**Searching crystals of space group I4/mmm for a target density**

We screen 15 crystals of space group I4/mmm for a density of 7.2 g/cm³, with a tolerance of 0.2 g/cm³. Each calculation uses RPBE in VASP 6.6.1 and treats a single candidate.

We list the candidates together with their known mean atomic masses.

| candidate | mean atomic mass (u) |
|---|---|
| LaRu2P2 | 80.60 |
| Ge | 72.63 |
| Sc | 44.96 |
| CaPd2Ge2 | 79.64 |
| Rb3Ba | 98.43 |
| H | 1.01 |
| SrCu2As2 | 72.91 |
| SrPd2As2 | 90.06 |
| Ta3Cu | 151.60 |
| Sn | 118.71 |
| MoSi2 | 50.71 |
| Ba2IrO4 | 75.84 |
| CaB4 | 16.66 |
| TiAl3 | 32.20 |
| BBr2 | 56.87 |

Previous results on crystals of space group I4/mmm indicate that the density is mostly higher where the mean atomic mass is higher. The search relies on this trend.

We compute SrCu2As2 first and obtain 6.0 g/cm³.

The value lies below the target, so we move to a higher mean atomic mass. SrPd2As2 has 90.06 u and gives 7.1 g/cm³.

The target, 7.2 g/cm³, is thus met by this crystal. In total the search took two runs.